## The volume per atom of TiCu (P4/nmm) as a function of pressure

The aim is to determine at which pressure the volume per atom of TiCu (P4/nmm) reaches 13.62 Å³, within 0.06 Å³. This is addressed with calculations at the PBE level in SIESTA. Calculations are available only at 0, 4, 8 and 16 GPa.

The search begins at 0 GPa, where the result is 14.36 Å³. So far the result is too high. It is known that pressure lowers the volume per atom. The search therefore moves to 4 GPa, and the result there is 13.98 Å³. A straight line through the last two runs reaches the target at about 7.8 GPa. The nearest available setting lies at 8 GPa, where the result is 13.63 Å³. This lies within the tolerance, and no further runs are required.